# Mean nearest-neighbour distance of crystals of three elements: selection of a candidate

The aim is to find which of 10 crystals of three elements has a mean nearest-neighbour distance of 2.916 Å, within 0.050 Å. The mean nearest-neighbour distance is calculated for one candidate at a time with PBE in SIESTA. Each candidate is listed below with its known mean atomic mass.

```
candidate	mean atomic mass (u)
Al2Cu4Pt (R3m)	72
K2TeBr6 (Fm-3m)	76
ZnCd3Se4 (P2_1)	90
CrWO6 (P4/mmm)	41
MnSnO3 (R-3)	44
LaLuO3 (P3m1)	72
Fe2CoCu (Cmmm)	59
HfTiGe2 (P-6m2)	93
In2AuSn2 (C2/m)	133
AsPO4 (Cmcm)	28
```

For crystals of three elements, earlier results indicate that the mean nearest-neighbour distance is mostly larger when the mean atomic mass is higher. This rule guided the next choice.

The first candidate is Al2Cu4Pt, with a mean nearest-neighbour distance of 2.575 Å.

The result is too low, so a crystal with a higher mean atomic mass is chosen next: HfTiGe2, with 93 u. It gives 2.782 Å.

The value is under the target. Next is In2AuSn2, whose mean atomic mass is higher, at 133 u. The result is 3.018 Å.

Based on the results and the rule used to guide the search, the crystal sought should have a mean atomic mass between 93 u and 133 u. None of the remaining candidates falls within these limits, so the search was stopped. The nearest value came from In2AuSn2 (3.018 Å).